Finding the pressure that gives LiBiO3 (R-3c) a chosen band gap

The question is at which pressure the band gap of LiBiO3 (R-3c) reaches 1.796 eV. A tolerance of 0.020 eV is allowed. Calculations with HSE06+D3(BJ) in the unnamed code answer it. The crystal structures were relaxed beforehand with PBEsol. The search is limited to the settings 0, 2, 4 and 8 GPa.

First run: at 0 GPa, the value is 1.709 eV. An extreme setting was tried first. The value there is too low. Only one direction is left open. Setting 4 GPa is run next. It yields 1.884 eV. A linear estimate puts the target at about 2.0 GPa. The closest setting we can use is 2 GPa. This yields 1.798 eV. The result is close enough to 1.796 eV. No further run is needed.